Finding the pressure that gives BaSrRu2O6 (Imm2) the wanted lattice parameter b

The aim here is to find the pressure at which the lattice parameter b of BaSrRu2O6 (Imm2) reaches 7.7659 Å, within 0.0100 Å. The calculations use PBEsol in SIESTA 5.4.2. Only the settings 0, 5, 10 and 20 GPa were available for the calculations.

The first run, at 0 GPa, gives 7.8971 Å.

The value so far is too high. Since pressure usually shortens the lattice parameters, the next setting should lie on the side that corrects this, so we try 10 GPa, which gives 7.7658 Å.

Since the result now agrees with the target within the tolerance, no further runs are needed.

From interpolation between the runs, exactly 7.7659 Å corresponds to roughly 9.99 GPa.